Looking for the right band gap among crystals of three elements

There are 8 crystals of three elements to choose from, and the target is a band gap of 3.49 eV, within 0.10 eV. Each candidate gets its own HSE06 calculation in VASP.

The table below lists the mean atomic mass of each candidate, known beforehand.

| candidate | mean atomic mass (u) |
|---|---|
| GaBN2 (P3m1) | 27.14 |
| Ga4SbAs3 (P6_3mc) | 78.18 |
| K5Li3O4 (P-43m) | 23.36 |
| TiGeO3 (cubic perovskite) | 33.70 |
| CaTiO3 (cubic perovskite) | 27.19 |
| LaCuO2 (P6_3/mmc) | 58.61 |
| Mn2AlCo (F-43m) | 48.95 |
| BaSiO3 (cubic perovskite) | 42.68 |

For crystals of three elements, earlier calculations suggest that the band gap is mostly smaller when the mean atomic mass is higher. The choice of candidates follows that trend.

A calculation for TiGeO3 opens the search and yields 3.17 eV. Since the value is below the target, CaTiO3 follows, its mean atomic mass of 27.19 u being lower. It returns 3.40 eV. This crystal fits, and the search ends here.